The band gap of crystals of space group Pm: a targeted screening

Among 11 crystals of space group Pm, we seek one whose band gap equals 2.368 eV within 0.100 eV, evaluating the candidates one after another with HSE06 in the unnamed code. All structures had previously been relaxed with PBE+D3(BJ), a different method from the one used for the properties.

The candidates and their known mean atomic mass are listed below.

```
candidate   mean atomic mass (u)
VPtTe2Se2                    110
WSeS                          98
W3MoTe7Se                    135
MgSnO2                        44
CrMoO6                        30
PtSnSe2S2                     89
WMoSe2S2                      84
CdSnO2                        66
W3MoTe8                      139
TiPtTe2Se2                   109
ZnSnO2                        54
```

For crystals of space group Pm, earlier results indicate that the band gap is mostly smaller where the mean atomic mass is higher, and the search made use of this.

Starting with WSeS, the calculated band gap is 1.283 eV. This is too low, so a crystal with a lower mean atomic mass comes next: ZnSnO2, whose mean atomic mass is 54 u. It gives 2.131 eV. From the last two results, a linear estimate suggests a mean atomic mass of about 42 u. Among the remaining crystals, MgSnO2 (44 u) lies nearest and gives 2.832 eV. Taken together, the results so far and the rule that guided the search place the wanted crystal at a mean atomic mass between 44 u and 54 u, yet none of the candidates still untried falls in that interval. The closest result came from ZnSnO2, at 2.131 eV, and the search ends here after three runs.